Among 13 crystals of space group P2/m that contain nitrogen, find one with an effective hole mass of 0.53 mₑ to within 0.02 mₑ. Each candidate needs its own r2SCAN calculation in VASP 6.6.1. Each candidate's band gap is already known from earlier work. Here they are.

| candidate | band gap (eV) |
|---|---|
| YSc4InN6 | 0.92 |
| ScAl2In3N6 | 1.47 |
| Sc5AlN6 | 0.54 |
| YScAlInN4 | 1.89 |
| YSc4GaN6 | 0.72 |
| Y6ScBN8 | 0.74 |
| YAl2InN4 | 1.97 |
| Sc5InN6 | 0.92 |
| Al5InN6 | 4.20 |
| YSc4BN6 | 0.64 |
| YSc4AlN6 | 0.56 |
| Sc3AlIn2N6 | 1.39 |
| YAl5N6 | 2.39 |

Earlier work on crystals of space group P2/m that contain nitrogen helps here. In those crystals, the effective hole mass mostly rises as the band gap rises. So we pick candidates accordingly. Start with YSc4AlN6. The calculated effective hole mass is 0.37 mₑ. The result is below the target. We move to Sc3AlIn2N6, with a larger band gap of 1.39 eV. Its result is 0.34 mₑ. So Sc3AlIn2N6 moved us away from the target. The rule of thumb fails here, and the band gap is not the whole story. The search goes on. A larger band gap should bring the value up. So we try YAl5N6, at 2.39 eV. The result is 0.54 mₑ. The search ends here. This crystal is the one.